A prescribed mean nearest-neighbour distance for BaCaHf2O6 (I-42m) and the pressure required to reach it

It is asked at which pressure the mean nearest-neighbour distance of BaCaHf2O6 (I-42m) reaches 2.163 Å, within 0.001 Å. The question is answered by calculations with PBEsol in the unnamed code. The settings open to calculation are restricted to 0, 1.5, 3 and 4.5 GPa.

At 0 GPa, the first run yields 2.180 Å.

The value obtained so far is too high. Since pressure usually brings the atoms closer together, the next run is made at 3 GPa, which gives 2.168 Å.

If the last two runs are joined by a straight line, the target is reached at about 4.3 GPa. The nearest setting that can be used is 4.5 GPa, where the value is 2.163 Å.

This is within the tolerance, and the search ends.